### Finding the biaxial strain in the (110) plane that gives GeSn (zinc blende) a desired volume per atom

The aim here is to find the biaxial strain in the (110) plane at which GeSn (zinc blende) has a volume per atom of 28.515 Å³ to within 0.060 Å³. We address this with r2SCAN in GPAW. Runs are available at -2.25, -1.5, -0.75 and 0 % and at no other settings.

At 0 %, the starting point, the result is 28.641 Å³. The value so far is too high. Since stretching a crystal usually gives it more volume, the next run moved to -1.5 %, which gave 28.022 Å³. The target lies between the results at -1.5 % and 0 %, so we ran next at -0.75 %, between the two. It gives 28.327 Å³. The search ends without a match. Settings -0.75 % and 0 % are neighbours, and their results bracket the target of 28.515 Å³ without either falling within the tolerance. The closest is 0 %, with 28.641 Å³. Interpolating linearly between them puts the target at roughly -0.30 %.